We search for the strain along [001] under uniaxial stress that brings the mean nearest-neighbour distance of In4Ag3Sn (Pm) to 2.937 Å ± 0.001 Å. All runs use MACE-MPA-0 in MACE. Calculations can be done at -1, 0, +1 and +2 % only.

First run: 0 %, giving 2.934 Å. The value is too low, and the direction is not yet known. A run at +2 % gives 2.928 Å. From a straight line through the last two points, the target lies at about -1.0 %. The run at -1 % gives 2.937 Å. The value 2.937 Å at -1 % meets the target of 2.937 Å. This took three runs.